There are 11 films with (10-10) faces to choose from. The aim is an ionisation energy of 7.3 eV, within 0.1 eV. Candidates are calculated one after the other with HSE06@PBE in GPAW. Before these calculations, all structures were relaxed with PBE.

For each candidate, the band gap has already been calculated. We collect these values here.

```
candidate             crystal structure                    film  band gap (eV)
CsInI2(10-10)                     P-3m1                  17.9 Å          3.100
Zn3S2O(10-10)                         –  10 Å, O at the surface          2.749
MgO(10-10)                     wurtzite                   8.6 Å          4.382
ZnO(10-10)                     wurtzite                   8.5 Å          2.642
LuF3(10-10)                       P-3m1                  10.1 Å          9.204
AlAs(10-10)                    wurtzite                  14.0 Å          2.167
In2AsP(10-10)                         –   8 Å, P at the surface          1.480
CdS(10-10)                     wurtzite                  14.6 Å          2.198
NaInO2(10-10)                      R-3m                   5.7 Å          2.090
BN(10-10)                      wurtzite                  19.9 Å          5.266
Mg2Zn3SnSe3S3(10-10)               P31m                  12.1 Å          2.163
```

Earlier results for films with (10-10) faces show a pattern. Those with a larger band gap mostly have a higher ionisation energy. This guides the choice of candidates.

The search starts with AlAs(10-10), which gives 5.7 eV. This is too low. The next candidate should have a larger band gap. We take MgO(10-10), with a band gap of 4.382 eV. It gives 6.8 eV. A straight line through the two latest results suggests a band gap of about 5.389 eV. Since BN(10-10) lies nearest, at 5.266 eV, it is calculated next. The value is 7.3 eV. With this result the target is met. The search ends here.